For GaInAsP (R3m), the biaxial strain in the (0001) plane that gives a density of 4.83 g/cm³, within 0.01 g/cm³, is sought here with MACE-MPA-0 in MACE. The accessible settings are limited to -1.5, -0.75, 0, +0.75 and +1.5 %, and no intermediate values can be run.

The first run, at 0 %, gives 4.78 g/cm³. So far the result is too low, and stretching a crystal usually lowers its density. This points to −0.75 % as the next setting, which yields 4.83 g/cm³. This is within the tolerance of the target, and the search ends.